Using revPBE in GPAW 26.7.0, we calculate the minimum direct gap of 8 crystals of space group P4mm one by one until one reaches 2.508 eV, within 0.080 eV. Before these calculations, the structures had been relaxed with another method, PBEsol.

For all candidates the mean atomic mass is known beforehand. The table below gives it.

```
candidate  mean atomic mass (u)
Ba2TaGaN4                    73
TiSnPb2O6                    68
PbZrO3                       69
BaSrTi2O6                    42
TaGaPb2N4                    90
Ca2TaGaN4                    48
CaZrO3                       36
Sr2TaGaN4                    60
```

Earlier data on crystals of space group P4mm show a tendency that helps here. Those with a higher mean atomic mass mostly have a smaller minimum direct gap, and the next candidate is chosen accordingly.

The search starts with Ca2TaGaN4, which gives 1.327 eV. That is too low, so the next candidate has a lower mean atomic mass: CaZrO3, with 36 u. It gives 3.868 eV. The last two points, on a straight line, reach the target at a mean atomic mass near 42 u. The nearest candidate still untried is BaSrTi2O6 (42 u), which gives 2.319 eV. After three runs, the search ends without a match. The results so far and the rule that guided the search place the wanted crystal at a mean atomic mass between 36 u and 42 u, yet none of the untried candidates falls in that range. The closest result was that of BaSrTi2O6, at 2.319 eV.